The share of Zn replaced by Ag at which the bulk modulus of ZnPt (P4/mmm) reaches 155 GPa, within 2 GPa, is sought. It is determined by calculations with PET-MAD-S 1.6 in UPET 0.3.1. The available settings are restricted to 0, 25, 50, 75 and 100 %.

The initial run is carried out at 50 % and gives 167 GPa. This is too high. Since one run does not show which direction to take, a second run is made at 75 %, giving 161 GPa. The last two runs, joined by a straight line, put the target at roughly 100 %. The run is made at 100 %, the nearest available setting, and gives 151 GPa. No available setting gives a result within the tolerance. The target of 155 GPa lies between the results for 75 % and 100 %, which are neighbouring settings, but neither result is close enough. The closest is obtained at 100 %, with 151 GPa. A straight line between the two results reaches the target at about 90 %.